Target: a c-axis Drude plasma energy of 4.117 eV, within 0.100 eV. The candidates are 16 crystals of space group P3m1 that contain silicon. Their c-axis Drude plasma energy is calculated one by one with r2SCAN in the unnamed plane-wave code.

Earlier calculations give the Fermi velocity of each candidate. The table lists them.

```
candidate  mean Fermi velocity (×10⁵ m/s)
TaWSiC                              3.362
VMoSiC                              2.617
HfWSi                               3.430
ZrNbSi                              4.702
TiTaSi                              3.879
NbMoSiC                             2.742
TiMoSi                              3.444
TaNbSi                              5.310
TaSiC2                              3.400
WMoSiGe                             4.324
TiNbSi                              4.100
RuMoSiC                             3.130
TaWSi                               5.962
HfMoSi                              4.025
NbMoSi                              5.980
NbVSi                               4.819
```

Among crystals of space group P3m1 that contain silicon, a higher Fermi velocity mostly goes with a higher c-axis Drude plasma energy. Earlier results show this. The choice of candidate follows from it.

1. A first calculation for VMoSiC gives 3.461 eV.
2. The result is below the target. So a crystal with a higher Fermi velocity comes next: TaWSiC, at 3.362 ×10⁵ m/s. It yields 4.215 eV.

It matches the target of 4.117 eV. The search stops after two runs.